The search covers 12 crystals that contain tellurium, with a target density of 6.09 g/cm³ and a tolerance of 0.07 g/cm³. The density of one candidate at a time is calculated with PBE in CP2K 2026.2. The table below gives the known mean atomic mass of each candidate.

```
candidate,structure,mean atomic mass (u)
Mg2Pb2Te3Se,Pmmm,115.6
Cd3Te2S,I-4m2,104.1
Hg2Pb2Te3Se,Cm,159.7
NaLaHf2Te6,Amm2,128.4
Y2Te2O,P-6m2,89.8
GaCuTe2,R-3m,97.1
Sn2Pb2Te3Se,Pmmm,139.2
Cd8Te5Se3,Pm,110.9
Ba2HfTe4,I4/mmm,137.7
Mn2TeSe,P4/mmm,79.1
Zn2TeSe,P3m1,84.3
Ag2As2TeSe2S3,Cm,74.7
```

The choice of candidates follows a trend seen in earlier results for crystals that contain tellurium, where a higher mean atomic mass mostly goes with a higher density.

For Zn2TeSe, the first candidate, the density comes out as 5.21 g/cm³.

Since the value falls short of the target, a crystal with a higher mean atomic mass is chosen next. This is Mg2Pb2Te3Se, at 115.6 u, which gives 6.30 g/cm³.

A linear estimate based on the last two results points to a mean atomic mass of about 109.6 u, and Cd8Te5Se3, the nearest remaining candidate at 110.9 u, yields 5.41 g/cm³.

Outcome of the screening: no match. Expected range of mean atomic mass, from the results and the search rule: 110.9 u to 115.6 u. Untried candidates in that range: none. Closest computed value: 6.30 g/cm³, for Mg2Pb2Te3Se.